Our question is this: which biaxial strain in the (001) plane brings the density of TaGa3 (I4/mmm) to 10.68 g/cm³, to within 0.02 g/cm³? To find out, we run calculations with PBEsol in VASP. We can only run the calculations at the following settings: -1, 0, +1 and +2 %. Values in between are not available.

The first run, at +2 %, gives 10.22 g/cm³.

Our result is too low, so we need to move the setting. We know that stretching a crystal usually lowers its density. That points us to +1 %, which gives 10.37 g/cm³.

A straight line through the last two runs reaches the target at about -1.1 %. The nearest setting available is -1 %, and it gives 10.68 g/cm³.

That is close enough to the target of 10.68 g/cm³, so the search stops here after three runs.